The thickness of a film with (100) faces is sought at which the work function of Ti2SiGe (Pmn2_1) reaches 4.002 eV, within 0.009 eV. This is answered by calculations with rSCAN in GPAW 26.7.0. The crystal structures were relaxed beforehand with r2SCAN. This is a different method. Only the settings 3.7, 5.5, 7.3 and 9.2 Å are available for runs.

The starting point is 7.3 Å. There, 4.027 eV is found. Too high a value is obtained. One run does not show the direction. A second run is therefore made at 3.7 Å, with 4.448 eV.

The last change moved away from the target. So 9.2 Å is tried instead. The result is 4.004 eV. The result is close enough to 4.002 eV, and the search is complete.